The task is to find the pressure at which the Fermi velocity of SrBi (Cmcm) reaches 4.8 ×10⁵ m/s, within 0.1 ×10⁵ m/s. This is determined by calculations with PBEsol in VASP. Settings other than 0, 1.5, 3 and 6 GPa cannot be run.

Run 1 at 3 GPa gives 4.5 ×10⁵ m/s.

Too low. With a single point the direction is undetermined, so 0 GPa is tried next and gives 4.2 ×10⁵ m/s.

A straight line through the last two runs reaches the target at about 6.0 GPa. The nearest available setting is 6 GPa, which gives 4.8 ×10⁵ m/s.

The result is within the tolerance, so no further runs are needed. Total: three runs.